# Determination of the share of Si replaced by Ga at which Pt3IrSi4 (Pm) attains a target lattice parameter c

The question addressed was at which share of Si replaced by Ga the lattice parameter c of Pt3IrSi4 (Pm) attains 6.019 Å, within 0.008 Å. It was answered by PBE calculations performed with VASP 6.6.1. Calculations can be performed only at the following settings: 0, 6.25, 12.5 and 25 %.

Initially, 25 % was used, and 6.188 Å was obtained.

A value above the target was obtained in the first run, which used a setting at one end of the range. The search is therefore continued on the one remaining side, with 6.25 %. The result is 6.057 Å.

According to a straight line through the last two runs, the target lies at about 0.8 %. The closest setting available, 0 %, gave 6.020 Å.

This lies within the tolerance, and the search is ended.